I ran EAM in LAMMPS to find the biaxial strain in the (0001) plane at which Fe2Ni3 (R-3m) reaches a volume per atom of 10.973 Å³. The tolerance was 0.030 Å³. At the moment the only settings I can compute are -0.75, 0, +0.75 and +1.5 %.

Starting at 0 %, I got 10.903 Å³. Right now the value is too low. Since stretching a crystal usually gives it more volume, I moved to +1.5 %. The value there is 11.152 Å³. From the last two runs, a linear estimate gives about +0.42 %. The closest available choice is +0.75 %. The result there is 11.028 Å³. I ran out of settings to try. The target of 10.973 Å³ is bracketed by 0 % and +0.75 %, which sit next to each other. Neither result is close enough. The best available is +0.75 %, at 11.028 Å³. Drawing a straight line between the two results, the target would fall at about +0.42 %.